### A crystal with a chosen effective hole mass among single layers

Which of 14 single layers has an effective hole mass of 3.407 mₑ, within 0.100 mₑ? The effective hole mass was calculated with r2SCAN+D3(BJ) in GPAW, one candidate at a time.

The minimum direct gap of each candidate is known from earlier calculations and listed below.

```
candidate   minimum direct gap (eV)
Bi3SbTe6                      1.312
BiTeCl                        2.246
Mo2TeSe2S                     1.450
ZrHf2Se4S2                    1.764
ZrSn3Se8                      0.555
ZnPS3                         2.930
Pt2SnSe4S2                    1.990
HfS2                          2.412
BiI3                          3.056
HfPtSe2S2                     1.202
SnO2                          4.034
Ga2In2Se3S                    2.302
ZrHfSn2S8                     1.881
InS                           2.412
```

Within single layers, the minimum direct gap and the effective hole mass have mostly risen together in earlier results: a larger minimum direct gap, a larger effective hole mass. That helps decide where to look.

The first candidate is HfS2, whose effective hole mass comes out at 0.268 mₑ.

Too low, so we looked for a larger minimum direct gap. The choice is SnO2, whose minimum direct gap is 4.034 eV, and the result is 3.460 mₑ.

The search is finished: this is the crystal that was sought, found after two runs.